### Matching a target mean nearest-neighbour distance within crystals that contain indium

This search covered 10 crystals that contain indium and sought a mean nearest-neighbour distance of 3.1600 Å, within 0.0500 Å. Each candidate was calculated individually with PBE using VASP. The following table contains the mean atomic mass of all candidates, which was known in advance.

| candidate | mean atomic mass (u) |
|---|---|
| LaIn2Sn (P4/mmm) | 121.8 |
| CaAl2InAs (P3m1) | 56.8 |
| AlInBiAs (Pm) | 106.4 |
| LuInCu2O4 (P-3m1) | 60.1 |
| YAlGa3In3N8 (Pm) | 48.8 |
| Cs2InBiBr6 (Fm-3m) | 106.9 |
| YInN2 (R-3m) | 57.9 |
| ScGaInN3 (P-3m1) | 45.3 |
| ScGaInN3 (P2_1/m) | 45.3 |
| GaInSbAs (Pm) | 95.3 |

Among crystals that contain indium, a higher mean atomic mass had mostly gone with a larger mean nearest-neighbour distance in earlier results, and this was used to select the next candidate.

First, 2.6355 Å was obtained for AlInBiAs. As the result was too low, LaIn2Sn followed, with a higher mean atomic mass of 121.8 u. It gave 3.3462 Å. Since the value exceeded the target, the next candidate was chosen with a lower mean atomic mass. The calculation for Cs2InBiBr6 (106.9 u) yielded 3.1784 Å. This value fell within the tolerance, so the crystal was accepted and the search was concluded.